# Screening crystals of space group I4/mmm that contain iron for a prescribed elastic constant C13

The aim is to find, among 11 crystals of space group I4/mmm that contain iron, a crystal whose elastic constant C13 equals 114 GPa to within 6 GPa. Candidates are evaluated successively by PBEsol calculations with the unnamed code. For each candidate, the formation energy has been determined in earlier calculations. These values are collected below.

| candidate | formation energy (eV/atom) |
|---|---|
| Ba2Fe2H2Se2O | −0.881 |
| ThFe2Si2 | −0.779 |
| Fe2PdPt5 | −0.167 |
| AlFe7 | −0.090 |
| Ba2Fe2Se2OF2 | −1.986 |
| LaFe2As2 | −0.735 |
| Sc2Zn4FeGe2 | −0.328 |
| MnFe2Pt5 | −0.183 |
| Sc2Al4FeGe2 | −0.578 |
| FeCo8 | 0.021 |
| Al3Fe2 | −0.364 |

For crystals of space group I4/mmm that contain iron, prior data suggest that the formation energy and the elastic constant C13 rise together: a higher formation energy mostly coincides with a higher elastic constant C13. This relation is used to guide the search.

The first candidate is LaFe2As2, with a calculated elastic constant C13 of 96 GPa.

The value lies below the target. The next candidate, Sc2Al4FeGe2, has a higher formation energy of −0.578 eV/atom and gives 59 GPa.

For Sc2Al4FeGe2, the value departed from the target against expectation, so the formation energy alone does not determine the outcome. The search proceeds nonetheless. With the result too low, AlFe7 is selected for its higher formation energy (−0.090 eV/atom). Its calculated value is 133 GPa.

A linear estimate places the target at a formation energy of about −0.215 eV/atom. Among the candidates still available, MnFe2Pt5 (−0.183 eV/atom) lies nearest and returns 182 GPa.

Contrary to the rule of thumb, MnFe2Pt5 moved the result away from the target. Evidently the formation energy does not account for everything, and the search goes on. With the result too high, Al3Fe2 is selected for its lower formation energy (−0.364 eV/atom). Its calculated value is 115 GPa.

This identifies the crystal sought, and no further candidates need to be examined.